Problem: at which share of O replaced by P does the gap between filled and empty levels of Mg2As2O7 (C2/m) reach 0.0 eV, to within 0.1 eV? This is answered by calculations with PBE in VASP. Only 0, 4.76, 7.14 and 14.29 % may be used as settings for the runs.

The first run, at 4.76 %, gives 0.4 eV. Since the result exceeds the target and one run gives no direction, we next try 7.14 % and obtain 0.3 eV.

A straight line through the two latest results meets the target near 14.3 %, so the next run is at 14.29 %: 0.0 eV. This falls within the tolerance, which ends the search.

The table below lists every run described above, in the order in which it was carried out.

```
share replaced (%),gap between filled and empty levels (eV)
4.76,0.4
7.14,0.3
14.29,0.0
```